This entry searches 13 crystals that contain oxygen for a density of 2.7 g/cm³ within 0.2 g/cm³, calculating one candidate at a time by vdW-DF in SIESTA 5.4.2.

Known beforehand is the mean atomic mass of each candidate. It is listed here.

| candidate | mean atomic mass (u) |
|---|---|
| Ca2ZrO4 (I4/mmm) | 33.6 |
| SiGeO4 (C2) | 27.5 |
| NaReO4 (I4_1/amd) | 45.5 |
| SrHf2SnO6 (Amm2) | 65.9 |
| Sr2NbRuO6 (I4/m) | 46.5 |
| SrTiO3 (I4/mcm) | 36.7 |
| Ba2HfO4 (I4/mmm) | 73.9 |
| Ge2SnO6 (C2) | 40.0 |
| ReO2 (rutile) | 72.7 |
| ScAl2InO6 (Imm2) | 31.0 |
| Li8Ge2SO7 (Pm) | 19.2 |
| CaTiO3 (cubic perovskite) | 27.2 |
| Ba2CaWO6 (I4/m) | 59.5 |

Earlier results for crystals that contain oxygen show that those with a higher mean atomic mass mostly have a higher density, and I use this to guide the choice.

Beginning with Ba2CaWO6, I get 6.3 g/cm³.

Since the result lies above the target, I choose a candidate with a lower mean atomic mass. It is ScAl2InO6 (31.0 u), and the result is 5.0 g/cm³.

To bring the value down I take Li8Ge2SO7, whose mean atomic mass of 19.2 u is lower. It yields 2.7 g/cm³.

With this result the crystal matches the target, and I stop.